For AlB2N3 (I-4m2), the biaxial strain in the (100) plane yielding a basal-plane lattice thermal conductivity at 300 K of 199 W/(m K) to within 3 W/(m K) is sought. PET-OMat-S calculations with UPET 0.3.1 are used for this purpose. No settings other than -1, -0.5, 0, +0.5 and +1 % were available for the calculations.

The search is started at 0 %, where 191 W/(m K) is obtained. As this value lies below the target and the direction of change is not yet known, a second run is performed at -1 %, giving 211 W/(m K). The target is estimated at roughly -0.40 % by a straight line through the last two points. The calculation is performed at the nearest available setting, -0.5 %, giving 199 W/(m K). This result is within the tolerance, so the search was concluded.